We want the ionisation energy of InP (zinc blende) to come to 5.169 eV, give or take 0.005 eV, by changing the thickness of a film with (110) faces. Each run is a calculation with PBE in VASP. Before these calculations, the structures were relaxed with a different method, PBEsol. Only the following settings are available for runs: 4.2, 8.3, 12.5 and 16.6 Å.

Starting at 8.3 Å, we find 5.218 eV. Too high, but a single point says nothing about the slope. We therefore run at 4.2 Å, which gives 5.349 eV. Since the value moved the wrong way, the next setting is 12.5 Å, on the other side. The result is 5.180 eV. Still short of the target, we go on in the same direction to 16.6 Å, which yields 5.167 eV. Since this is within the tolerance, the search is finished after four runs.